Determination of the share of Bi replaced by Sb that yields a prescribed band gap in MgBi2O6 (P4_2/mnm)

A sequence of runs with HSE03 in VASP 6.6.1 is carried out to identify the share of Bi replaced by Sb at which the band gap of MgBi2O6 (P4_2/mnm) equals 1.05 eV within 0.10 eV. The geometries used here had been obtained beforehand by relaxation with r2SCAN. The settings considered here are restricted to 0, 25, 50, 75 and 100 %.

The first run, at 0 %, yields 0.82 eV. The first calculation used the setting at one end of the range and gave a value below the target. The search was accordingly restricted to the remaining side, where 50 % yielded 1.52 eV. A straight line through the last two runs reaches the target at about 16 %. The nearest available setting, 25 %, gives 1.07 eV. This lies within the tolerance, and the search was concluded after three runs.

The calculations are summarised below in the order of their execution.

```
share replaced (%)  band gap (eV)
0                            0.82
50                           1.52
25                           1.07
```